The aim is to find, among 13 crystals that contain carbon, one with a volume per atom of 12.380 Å³, within 0.500 Å³. Candidates are calculated one by one with r2SCAN in the unnamed plane-wave code. The mean atomic mass is already known for every candidate:

```
candidate,structure,mean atomic mass (u)
SiC5,P3m1,14.69
SiC2,P-3m1,17.37
Zr3TiC4,Pmmm,46.20
Mg2C,antifluorite,20.21
H4CN2O,P-42_1m,7.51
CdSb2C,I-42d,91.99
Os2C,P6/mmm,130.82
Ti2C,Fd-3m,35.91
LaC,rock salt,75.46
Be2C,antifluorite,10.01
Cd3C,Cu3Au type,87.31
CO2,Imma,14.67
ScCrC2,P6_3/mmc,30.24
```

Within crystals that contain carbon, earlier results indicate that the volume per atom is mostly larger where the mean atomic mass is higher. This guides which candidate comes next. First calculated is ScCrC2: 10.232 Å³. Too low, so the search moves to a higher mean atomic mass and takes Zr3TiC4 (46.20 u), which yields 12.388 Å³. With this result, the crystal sought is found after two runs.